Candidates are 12 crystals that contain silicon. Want effective electron mass at 0.31 mₑ, within 0.01 mₑ. PBE+D3(BJ) in GPAW, one at a time. Before these runs, all structures were relaxed with PBEsol. Known from earlier runs: the minimum direct gap of each candidate. See the table.

<table>
<tr><th>candidate</th><th>structure</th><th>minimum direct gap (eV)</th></tr>
<tr><td>SiGeSn2O8</td><td>I-4</td><td>1.500</td></tr>
<tr><td>In2SiGeO7</td><td>Cm</td><td>2.585</td></tr>
<tr><td>Si3Ge3N8</td><td>P-6</td><td>3.284</td></tr>
<tr><td>MgSiN2</td><td>R3m</td><td>1.606</td></tr>
<tr><td>Si3SnO8</td><td>R3m</td><td>3.233</td></tr>
<tr><td>SiGeSn2N4</td><td>Pmc2_1</td><td>1.310</td></tr>
<tr><td>MgSiO3</td><td>R-3c</td><td>3.908</td></tr>
<tr><td>SiGe5N8</td><td>R-3m</td><td>2.239</td></tr>
<tr><td>Li8SiGeO8</td><td>Amm2</td><td>4.696</td></tr>
<tr><td>SiGe5N8</td><td>F-43m</td><td>2.024</td></tr>
<tr><td>Mg2SiGeN4</td><td>P2_1</td><td>3.636</td></tr>
<tr><td>Mg2SiH2O5</td><td>Imm2</td><td>4.756</td></tr>
</table>

Earlier results on crystals that contain silicon: minimum direct gap and effective electron mass mostly rise together. A larger minimum direct gap usually means a larger effective electron mass. This guides which candidate to try.

Started with SiGeSn2O8. Got 0.20 mₑ. Too low a result points to a larger minimum direct gap, and In2SiGeO7, at 2.585 eV, is calculated next, yielding 0.30 mₑ. This is the crystal we were looking for. The search ends.